## Search for a target effective hole mass among crystals of two elements

We sought the crystal among 11 crystals of two elements whose effective hole mass is 0.302 mₑ, within 0.020 mₑ. The effective hole mass was calculated for one candidate at a time with PBEsol in Elk. All structures were first relaxed with PBE, a method other than the one used here.

The following table reports, for each candidate, the band gap obtained in earlier calculations.

| candidate | structure | band gap (eV) |
|---|---|---|
| CaS | rock salt | 2.26 |
| Cs3Sb | Fm-3m | 0.53 |
| CaSe | rock salt | 1.99 |
| CaTe | rock salt | 1.50 |
| Y2O3 | P-3m1 | 4.07 |
| CdSe | wurtzite | 0.41 |
| CaO | rock salt | 3.56 |
| AlN | wurtzite | 3.95 |
| CdS | wurtzite | 0.97 |
| MgO | rock salt | 4.41 |
| Sn3As4 | P-43m | 0.31 |

The search is guided by a trend seen in earlier results for crystals of two elements. In these, a larger band gap is mostly accompanied by a larger effective hole mass.

Y2O3 was calculated first and gave an effective hole mass of 0.874 mₑ. To lower the result, the next candidate needed a smaller band gap. CdSe, with 0.41 eV, gave 0.147 mₑ. A linear estimate based on the last two results points to a band gap of about 1.19 eV. The next candidate was therefore CdS, at 0.97 eV, which gave 0.306 mₑ. The search ended with CdS, which gave 0.306 mₑ and met the target of 0.302 mₑ.